Finding the share of In replaced by Sc that gives MgAlInO4 (R3m) a target mean nearest-neighbour distance

This search asks at which share of In replaced by Sc the mean nearest-neighbour distance of MgAlInO4 (R3m) reaches 1.944 Å, within 0.001 Å. PBEsol calculations in VASP 6.6.1 answer it. For this question, the data set offers runs at 0, 33.3, 66.7 and 100 % and nowhere else.

A first run at 66.7 % returns 1.934 Å. The value lies below the target. A single run cannot tell the direction, so we try 33.3 % next and obtain 1.939 Å. The result approaches the target but stops short, so we push on to 0 % and get 1.944 Å. That matches the target of 1.944 Å within the tolerance, and the search ends after three runs.